The density of ZrTi3N4 (Cmmm) depends on the biaxial strain in the (001) plane. We look for the biaxial strain in the (001) plane at which it equals 6.050 g/cm³, within 0.010 g/cm³. All runs use r2SCAN in VASP. The calculations are limited to the settings -1.6, -0.8, 0, +0.8 and +1.6 %.

A first calculation at 0 % yields 5.915 g/cm³. The value so far is too low. We know that stretching a crystal usually lowers its density. This tells us which side to search. The next setting is -0.8 %, and it gives 5.979 g/cm³. We draw a straight line through the last two results. It meets the target near -1.69 %. We run at -1.6 %, the closest setting, and get 6.044 g/cm³. The result agrees with the target 6.050 g/cm³ within the tolerance. We stop after three runs.